Identifying a candidate with the required formation energy among crystals of three elements

Which of 10 crystals of three elements has a formation energy of -0.64 eV/atom, within 0.10 eV/atom? To answer this, candidates are calculated one after another using PBE+U in VASP.

The mean atomic mass is already known for every candidate and is listed below.

```
candidate	structure	mean atomic mass (u)
Cs3Ni2F7	I4/mmm	54.1
CsV3F10	Pmma	34.0
Eu13Mn4Hg7	R3m	150.0
Gd2Tl15Ge2	R-3m	185.6
VAl3O6	Pc	22.8
GdNi8P5	Pmmn	55.8
Eu5Co2C6	R-3m	73.1
NbCr3O7	P-1	32.8
GdGa2Au2	P4/nmm	138.1
NdEuC5	C2/c	50.9
```

Previous results show a tendency, within crystals of three elements, for a higher mean atomic mass to go with a higher formation energy. This informs the order in which candidates are examined.

Starting with Eu5Co2C6 gives a formation energy of 0.57 eV/atom. This is too high, so a crystal with a lower mean atomic mass comes next: VAl3O6, whose mean atomic mass is 22.8 u. It gives -3.17 eV/atom. Linear estimate from the last two results: mean atomic mass about 56.8 u. Closest remaining candidate: GdNi8P5, at 55.8 u. Result: -0.65 eV/atom. This crystal is therefore the one being looked for.